# Finding a target formation energy among crystals of space group Pa-3

Among 13 crystals of space group Pa-3, we looked for one with a formation energy of -0.2106 eV/atom, within 0.0300 eV/atom. The formation energy was calculated with rev-vdW-DF2 in VASP, candidate by candidate.

Each candidate had a volume per atom from previous calculations. These values are listed below.

| candidate | volume per atom (Å³) |
|---|---|
| WS2 | 17.09 |
| GeSe2 | 25.20 |
| MnTe2 | 23.95 |
| ReTe2 | 23.28 |
| MoTe2 | 25.34 |
| CrTe2 | 23.73 |
| RuS2 | 14.88 |
| FeTe2 | 20.38 |
| CoTe2 | 20.66 |
| MnS2 | 13.84 |
| TiTe2 | 26.34 |
| CrS2 | 15.35 |
| MoSe2 | 20.39 |

Earlier results for crystals of space group Pa-3 showed a pattern. Those with a larger volume per atom mostly had a higher formation energy. This guided the choice.

The search began with GeSe2, which gave -0.1041 eV/atom. This was too high. We picked CrTe2, with a smaller volume per atom of 23.73 Å³. The result was -0.0999 eV/atom. CrTe2 did not follow the rule. Its result moved away from the target. Volume per atom alone did not decide the outcome. We continued. To bring the value down, we go to a crystal with a smaller volume per atom: ReTe2, at 23.28 Å³. This gives 0.2492 eV/atom. ReTe2 moved the result away from the target, contrary to the rule. Other things besides volume per atom mattered. The search went on. The next candidate, WS2, has a smaller volume per atom of 17.09 Å³ and gives -0.3117 eV/atom. This was too low. We picked FeTe2, with a larger volume per atom of 20.38 Å³. The result was -0.1850 eV/atom. The crystal matched the target. We stopped here.